Which of 12 point defects in crystals that contain gallium has a substitution energy of −0.5 eV, within 0.1 eV? The substitution energy is calculated with r2SCAN in VASP 6.6.1, one candidate at a time.

From earlier calculations we know the change in volume per atom of each candidate. These values are collected below.

| candidate | crystal structure | defect | change in volume (%) |
|---|---|---|---|
| GaCuO2 | Pna2_1 | S-doped, cell of 32 atoms | 3.47 |
| Al2GaIn3N6 | P3m1 | Sc-doped, cell of 36 atoms | −0.56 |
| Al6GaSbP6 | R3m | Hg-doped, cell of 42 atoms | 0.33 |
| Ga2TeS2 | I4_1md | Pb-doped, cell of 30 atoms | 3.30 |
| ZrGaCo2 | Heusler | Pb-doped, cell of 32 atoms | 2.24 |
| GaInAsP | R3m | Ge-doped, cell of 32 atoms | 0.26 |
| YTi2Ga4 | I4/mmm | Si-doped, cell of 28 atoms | −0.54 |
| MgGaNi2 | Heusler | Mn-doped, cell of 32 atoms | −0.43 |
| GaIn2Te3 | P-3m1 | S-doped, cell of 24 atoms | −2.40 |
| AlGaTeS2 | Imm2 | Bi-doped, cell of 30 atoms | 0.29 |
| Ga2Te5 | I4/m | Ge-doped, cell of 28 atoms | −0.11 |
| SrGa2 | P6/mmm | La-doped, cell of 24 atoms | −1.07 |

The choice is guided by earlier results for point defects in crystals that contain gallium, in which a larger change in volume per atom mostly comes with a higher substitution energy.

We begin with Pb-doped Ga2TeS2. Its substitution energy comes out as 1.7 eV. To bring the value down, we pick a crystal whose change in volume per atom is smaller: Hg-doped Al6GaSbP6, at 0.33 %. The result is 1.2 eV. Too high. A smaller change in volume per atom should help, so the next candidate is La-doped SrGa2, with a change in volume per atom of −1.07 %. It gives −0.5 eV. La-doped SrGa2 meets the target with −0.5 eV, after three runs.